Calculations with r2SCAN in the unnamed plane-wave code tell us at which thickness of a film with (10-10) faces the mean nearest-neighbour distance of AlAs (wurtzite) equals 2.384 Å within 0.002 Å. Only the settings 3.5, 6.9, 10.4 and 13.9 Å are available for a run, and the search stays within them.

The search begins at 13.9 Å, which gives 2.424 Å.

The search starts at the end of the available range, but the value there is too high. As a result, every remaining candidate lies on one side, and 10.4 Å comes next. It yields 2.414 Å.

The direction is right, the step too small. At 3.5 Å, further along, we obtain 2.385 Å.

That is close enough to the target of 2.384 Å, and the search ends here.